Finding the biaxial strain in the (001) plane that gives MgAg (CsCl type) a chosen density

For MgAg (CsCl type), the task is to find the biaxial strain in the (001) plane at which the density equals 5.98 g/cm³ to within 0.01 g/cm³. The runs below are PET-MAD-S 1.6 calculations done in UPET. Calculations are available at 0, +1.5, +3 and +4.5 % and at no other settings.

A first calculation at 0 % yields 6.11 g/cm³.

At this point the value is too high. It is known that stretching a crystal usually lowers its density, so the search moves to +1.5 %. The result there is 6.05 g/cm³.

The last two runs define a straight line, which crosses the target at about +3.2 %. At +3 %, the nearest available setting, the result is 5.98 g/cm³.

With this result close enough to 5.98 g/cm³, the search ends after three runs.